One candidate at a time, PET-OMAD-S calculations in UPET give the Debye temperature of 9 crystals of space group Amm2, until one reaches 943 K within 30 K.

The following table lists the volume per atom for each candidate, taken from earlier calculations.

\begin{tabular}{lr}
\hline
candidate & volume per atom (Å³) \\
\hline
Cu8SbAs3 & 14.3 \\
Cu3AgPt2 & 13.5 \\
Ti3Mo3Si4 & 14.3 \\
Ca2AgGe & 24.9 \\
TiVB2 & 9.6 \\
WMoSi3Ge & 13.7 \\
NbWSi2Ge2 & 14.6 \\
Y2GaSn2Bi & 25.4 \\
Sc6Al3GaN10 & 10.3 \\
\hline
\end{tabular}

In crystals of space group Amm2, the Debye temperature is mostly lower when the volume per atom is larger, as earlier results show. The search uses this trend to pick candidates. First calculated is Y2GaSn2Bi. Its Debye temperature comes out as 183 K. To raise the result, the search moves to a smaller volume per atom, choosing Sc6Al3GaN10 (10.3 Å³). Its result is 903 K. Since the value is below the target, a crystal with a smaller volume per atom is chosen next. This is TiVB2, at 9.6 Å³, and it gives 922 K. This crystal is the one that was looked for, and the search ends after three runs.